The question was at which pressure the lattice parameter c of La2ZnNiSb4 (P-4m2) would come to 10.235 Å, with a tolerance of 0.050 Å. Calculations with PBE in SIESTA 5.4.2 were used to answer it. The available settings were 0, 2, 4 and 8 GPa, and no runs were made at other values.

Starting at 2 GPa, the calculation returned 10.466 Å. The result was too high, and it is known that pressure usually shortens the lattice parameters. The search therefore moved to 8 GPa, which gave 10.076 Å. The last two runs, joined by a straight line, pointed to about 5.6 GPa. The next run was therefore made at 4 GPa, the nearest available setting, and gave 10.321 Å. The results for 4 GPa and 8 GPa lay on opposite sides of 10.235 Å, and these two settings are next to each other in the list, so no further setting was left to try. Neither result was within the tolerance. The closest was 4 GPa, giving 10.321 Å, and a straight-line estimate between them came to about 5.4 GPa.